Of 8 crystals that contain rhodium, which reaches a Young's modulus of 269.61 GPa (tolerance 8.00 GPa)? Each candidate is calculated in turn with PBE in SIESTA 5.4.2. Known formation energy per candidate, taken from previous calculations:

| candidate | structure | formation energy (eV/atom) |
|---|---|---|
| TaCo2Rh | P4/mmm | -0.32 |
| Al4RhRu3 | Im-3m | -0.75 |
| Al4RhIr3 | Im-3m | -0.97 |
| AlRh | CsCl type | -1.08 |
| HfRh3 | Cu3Au type | -0.74 |
| LiAl2Rh | Heusler | -0.70 |
| MgZnRh4O8 | F-43m | -1.13 |
| TaCoRhRu | Pmmm | -0.32 |

For crystals that contain rhodium, formation energy and Young's modulus have mostly risen together in earlier results: a higher formation energy, a higher Young's modulus. Candidates are picked accordingly.

First candidate: MgZnRh4O8, with a Young's modulus of 138.61 GPa.

Since the value is below the target, HfRh3 follows, with its higher formation energy of -0.74 eV/atom. It gives 289.62 GPa.

A straight line through the last two results puts the target at a formation energy of about -0.79 eV/atom. Nearest among those left: Al4RhRu3 (-0.75 eV/atom), giving 271.09 GPa.

The target was 269.61 GPa, and this crystal meets it. Search stopped after three runs.